## Bulk modulus across crystals of two elements: searching for a target value

Out of 12 crystals of two elements, the goal is one with a bulk modulus of 265.42 GPa, within 8.00 GPa. Candidates are calculated one after another with rigid-ion Morse in LAMMPS 22 Jul 2025.

Here are the volumes per atom of the candidates, taken from calculations done before:

```
candidate  structure  volume per atom (Å³)
SiO2          rutile                   8.4
SiO2             R32                  16.2
ZrO2            C2/m                  15.1
SnO2          rutile                  12.0
TiO2            Pa-3                   9.9
ZrO2        fluorite                  11.0
ZrO2          rutile                  12.8
SnO2            Pbca                  12.4
TiO2           Fd-3m                  23.3
MgO        rock salt                   9.5
GeO2          rutile                   9.4
Al2O3            R-3                   8.6
```

Looking at earlier results for crystals of two elements, the ones with a larger volume per atom mostly show a lower bulk modulus, so the volume per atom serves as a guide in the choice.

First up is ZrO2 (fluorite), with a bulk modulus of 303.07 GPa. To bring the value down, the next candidate needs a larger volume per atom. That is ZrO2 (rutile), with 12.8 Å³, which gives 263.70 GPa. So this crystal is the one, found after two runs.